Selection of a crystal with a target density from crystals of space group P-3m1

This section describes a search among 15 crystals of space group P-3m1 for a density of 6.3 g/cm³, with a tolerance of 0.1 g/cm³. Calculations are performed with rVV10 in the unnamed plane-wave code, one candidate at a time.

The mean atomic mass of each candidate is already known and is listed in the following table.

| candidate | mean atomic mass (u) |
|---|---|
| Ga2CuS4 | 47.32 |
| WMoS4 | 68.01 |
| TaSnSe2S2 | 86.95 |
| Sc2Ge2O5 | 35.02 |
| TiSe2 | 68.60 |
| Ge2Bi2Te5 | 133.47 |
| Pt3SnS8 | 80.04 |
| Mg2Bi2Te5 | 122.73 |
| CdSb4Te7 | 124.39 |
| Hf3TiS8 | 69.98 |
| NiPtO4 | 52.96 |
| BiTe | 168.29 |
| Al2Cd2Se5 | 74.85 |
| NbSnSe2S2 | 72.28 |
| Mn2Pb2Te5 | 129.14 |

The choice of candidates is guided by earlier results for crystals of space group P-3m1, in which a higher mean atomic mass mostly goes with a higher density.

For Ge2Bi2Te5, the first candidate, the calculated density is 6.7 g/cm³.

This result is above the target, so a crystal with a lower mean atomic mass is taken next: Mg2Bi2Te5, whose mean atomic mass is 122.73 u. It gives 5.8 g/cm³.

From the last two results, a linear estimate points to a mean atomic mass of roughly 128.70 u. Among those left, Mn2Pb2Te5 is closest with 129.14 u. It returns 7.1 g/cm³.

The last result exceeds the target. A candidate with a lower mean atomic mass is therefore calculated: CdSb4Te7 (124.39 u), which yields 6.2 g/cm³.

Since 6.2 g/cm³, obtained for CdSb4Te7, is within the accepted tolerance, CdSb4Te7 is taken as the result of the search.